This search looks for the biaxial strain in the (0001) plane that gives Ti5Ga4 (P6_3/mcm) a volume per atom of 15.544 Å³, with a tolerance of 0.030 Å³. All runs use r2SCAN in the unnamed code. The available settings are limited to -2.4, -1.6, -0.8 and 0 %.

At 0 %, the first result is 15.887 Å³. So far the value was too high. The next setting, −0.8 %, lies on the side indicated by the fact that stretching a crystal usually gives it more volume. Its result was 15.706 Å³. A linear estimate from the last two results puts the target near −1.52 %. The closest setting is −1.6 %, which gives 15.529 Å³. The value is close enough to the target, so no further run is needed. The search took three runs.